### Locating a desired density among crystals that contain nickel

The aim was to identify which of 10 crystals that contain nickel had a density of 16.696 g/cm³ within 0.300 g/cm³. Candidates were calculated one after the other with LDA in Quantum ESPRESSO. For all candidates, the mean atomic mass was available beforehand and is listed below.

| candidate | structure | mean atomic mass (u) |
|---|---|---|
| TiGaNi2 | Heusler | 59 |
| NiPdTe2Se2 | P2/m | 96 |
| NiAu2Sn | Heusler | 143 |
| TiNiGe | Pnma | 60 |
| ZnNi | CsCl type | 62 |
| NiCu2Sn | Heusler | 76 |
| FeNi3 | Cu3Au type | 58 |
| NiPt2 | fluorite | 150 |
| NiRuSi4 | P4/mmm | 45 |
| Fe2CoNi2Pd3 | Pmmm | 76 |

Previous results on crystals that contain nickel showed the mean atomic mass and the density mostly rising together, those with a higher mean atomic mass having a higher density. This guided the search.

The calculation for NiAu2Sn, the first candidate, yielded 14.816 g/cm³. The value lay below the target, and the search moved to a higher mean atomic mass. The candidate NiPt2, with a mean atomic mass of 150 u, gave 16.758 g/cm³. The search among crystals ended here, as this candidate matched the target within the tolerance.